The aim is to find, among 10 films that contain sodium, one with a band gap of 5.71 eV, to within 0.20 eV. The band gap is calculated with LDA in Quantum ESPRESSO, one candidate at a time. Earlier calculations supply the mean nearest-neighbour distance for the candidates, tabulated here.

```
candidate        crystal structure                    film  mean nearest-neighbour distance (Å)
NaNbO3(11-20)                  R3c                  10.8 Å                                1.954
Na2YSbF8(11-20)                  –  8 Å, Sb at the surface                                2.138
NaTl3Pb2(110)                    –  8 Å, Pb at the surface                                3.226
NaTl3Cd2(110)                    –  8 Å, Cd at the surface                                3.155
Na2YTlF8(11-20)                  –  8 Å, Tl at the surface                                2.173
NaTl(110)                        –  8 Å, Na at the surface                                3.137
NaLa2Tl3(110)                    –  8 Å, La at the surface                                3.240
NaYF4(11-20)                  R-3m                   5.7 Å                                2.166
Na2YScF8(11-20)                  –  8 Å, Sc at the surface                                2.075
Cs2NaScF6(110)               Fm-3m                  12.1 Å                                2.198
```

The choice is guided by earlier results for films that contain sodium: where the mean nearest-neighbour distance is larger, the band gap is mostly smaller. A first calculation, for NaTl(110), gives 0.00 eV. The last result is too low, so a crystal with a smaller mean nearest-neighbour distance comes next: Na2YScF8(11-20), at 2.075 Å. It gives 6.44 eV. By a linear estimate, the target corresponds to a mean nearest-neighbour distance of about 2.195 Å. Of the remaining candidates, Cs2NaScF6(110) is closest at 2.198 Å. Its result is 6.10 eV. Search closed without a match. On the results so far and the rule guiding the search, the wanted crystal should have a mean nearest-neighbour distance between 2.198 Å and 3.137 Å, but none of the untried candidates falls within that range. The nearest result was that of Cs2NaScF6(110), at 6.10 eV.